# Among crystals that contain zinc, a crystal with the wanted band gap

The task is to find, among 11 crystals that contain zinc, a crystal with a band gap of 0.351 eV within 0.080 eV. We calculate one candidate after another with r2SCAN, using VASP 6.6.1. We first relax all structures with PBEsol and then carry out the calculations on them. The table below lists the known mean atomic mass of each candidate.

| candidate | structure | mean atomic mass (u) |
|---|---|---|
| ZnCdHgSe3 | P3m1 | 102.55 |
| Mg2ZnCdO4 | Pmm2 | 36.30 |
| MgZnBiSbN4 | I-4m2 | 59.56 |
| Zn3Ga2O6 | R3m | 39.23 |
| Zn2SO | P3m1 | 44.70 |
| CaZnO2 | R3m | 34.36 |
| ZnCd3Te4 | P-43m | 114.13 |
| ZnPbSeS | R3m | 95.90 |
| Zn3P2 | Pn-3m | 51.62 |
| Zn2SiO4 | I-42d | 31.83 |
| Mg2ZnCdSO3 | Pm | 38.31 |

To choose the next candidate, I rely on earlier results for crystals that contain zinc: those with a higher mean atomic mass mostly have a smaller band gap.

1. Our first calculation treats Zn3P2 and gives a band gap of 0.000 eV.
2. To raise the result, we look for a crystal with a lower mean atomic mass. Zn2SO, at 44.70 u, gives 0.318 eV.

The search stops here, after two runs, because this crystal meets the target closely enough.